# Which strain along [010] under uniaxial stress gives ZrTiO4 (Pmmm) the mean nearest-neighbour distance we want?

Using PBEsol in VASP 6.6.1, I look for the strain along [010] under uniaxial stress at which the mean nearest-neighbour distance of ZrTiO4 (Pmmm) equals 2.009 Å, within 0.001 Å. Keep in mind that the calculations cover just -2.4, -1.2, 0, +1.2 and +2.4 %. Values in between were not computed.

I start at 0 % and get 2.002 Å. The value so far is too low. Since stretching a crystal usually moves its atoms apart, I know which side to search on, and I try +2.4 % next. It gives 2.013 Å. A straight line through the last two runs reaches the target at about +1.5 %. The nearest setting available is +1.2 %, and it gives 2.007 Å. Neither +1.2 % nor +2.4 % gives a result within the tolerance, although they are neighbours and 2.009 Å lies between their results. There is no setting in between to try. The closest is +1.2 %, at 2.007 Å, and a straight line between the two results suggests about +1.6 %.